This search covers 8 films with (010) faces that contain bromine. We seek an ionisation energy of 6.5 eV within 0.1 eV. Each candidate is calculated in turn with HSE06 in VASP. The crystal structures were relaxed with PBEsol beforehand. Earlier calculations give the band gap of each candidate:

| candidate | crystal structure | film | band gap (eV) |
|---|---|---|---|
| CsPbBr3(010) | Pnma | 6.8 Å | 4.4 |
| SiGe3Br(010) | – | 13 Å, H-capped, Br at the surface | 0.9 |
| LiAg2Br3(010) | Cmmm | 8.4 Å | 2.3 |
| CdBiBrO2(010) | P2_1/m | 4.2 Å | 4.1 |
| In2IBr(010) | Amm2 | 11.6 Å | 1.7 |
| Sr2Ca2H7Br(010) | – | 14 Å, Br at the surface | 4.2 |
| InBr(010) | Cmcm | 12.1 Å | 1.6 |
| Sr2BrCl3(010) | – | 13 Å, Br at the surface | 5.8 |

Earlier results for films with (010) faces that contain bromine show that a larger band gap mostly goes with a higher ionisation energy. This guides the choice. The first candidate is LiAg2Br3(010). Its ionisation energy comes out at 5.8 eV. Since this is too low, a crystal with a larger band gap is taken next: Sr2Ca2H7Br(010), with a band gap of 4.2 eV, which gives 6.5 eV. This crystal matches the target of 6.5 eV. No further candidates are needed.